Calculations with MACE-MPA-0 in MACE are carried out at several settings of share of Zr replaced by Hf in order to determine where the density of ZrAl3 (I4/mmm) reaches 5.8 g/cm³, within 0.1 g/cm³. The set of admissible settings is restricted to 0, 25, 50, 75 and 100 %.

An initial calculation at 25 % yields 4.7 g/cm³. This is too low. Since a single run does not show in which direction to move, a second run is made at 0 %, giving 4.2 g/cm³.

From the last two points, a linear estimate puts the target at roughly 80 %. Using 75 %, the nearest available setting, the calculation gives 5.8 g/cm³. This is sufficiently close to 5.8 g/cm³, and the search concludes at this point.